### Screening of crystals that contain antimony for a target density

Using UPET 0.3.1 and PET-MAD-S 1.6, the density of 10 crystals that contain antimony is calculated one candidate at a time until a value of 5.0 g/cm³ within 0.2 g/cm³ is found. For every candidate, the mean atomic mass is available in advance, as listed here.

| candidate | structure | mean atomic mass (u) |
|---|---|---|
| Al4SbAsP2 | Amm2 | 45.82 |
| Ge2Sb2Te5 | Cm | 114.09 |
| ZrSb | P2_13 | 106.49 |
| LiSbSe2 | Cm | 71.66 |
| TaNbSb2 | Imm2 | 129.34 |
| Al2GaSb2P | Cm | 66.36 |
| LiSbS2 | I4_1/amd | 48.21 |
| Ga3In2BSb6 | P3m1 | 98.35 |
| Al4InSb2P3 | Cm | 55.92 |
| Al3SbAs2 | P2/m | 58.76 |

Earlier results for crystals that contain antimony show that those with a higher mean atomic mass mostly have a higher density. For crystals that contain antimony, this is used to guide the choice. A value of 5.6 g/cm³ is calculated for the first candidate, Ga3In2BSb6. A lower mean atomic mass is sought because the last value is too high. The candidate LiSbSe2 (71.66 u) is taken and gives 4.9 g/cm³. This is the crystal that was looked for. The search is concluded after two runs.